Search over biaxial strain in the (110) plane for a set minimum direct gap of Zr3HfO8 (P-42m)

The question is which biaxial strain in the (110) plane brings the minimum direct gap of Zr3HfO8 (P-42m) to 5.80 eV, within 0.02 eV. Calculations with G0W0@PBEsol in VASP answer it. All crystal structures come from an earlier relaxation with PBEsol. The set of possible settings is limited to -3, -2, -1 and 0 %.

The search starts at 0 %. The result is 5.92 eV. The first setting lay at the edge of the range. The resulting value was too high. The search could only continue in one direction. It continued with −1 %. The value there is 5.84 eV. The last step helped but fell short. At −2 %, further along, the result is 5.74 eV. No available setting hits 5.80 eV within the tolerance. The target lies between the results for −2 % and −1 %. The closest is −1 %, with 5.84 eV. Interpolating linearly between −2 % and −1 % gives about −1.4 %.